### Biaxial strain in the (111) plane required for a given in-plane stress in Pd (fcc)

Calculations (AM05, VASP) are used to find at which biaxial strain in the (111) plane the in-plane stress of Pd (fcc) equals 2.136 GPa, to within 0.500 GPa. The available settings are limited to -1.5, -0.75, +0.75 and +1.5 %.

Starting at −0.75 %, a value of −2.455 GPa is found. Because more stretching needs more tensile stress, and the value obtained so far is too low, the search was moved to +0.75 %. This run gave 2.210 GPa. This meets the target of 2.136 GPa within the tolerance. No further runs were made.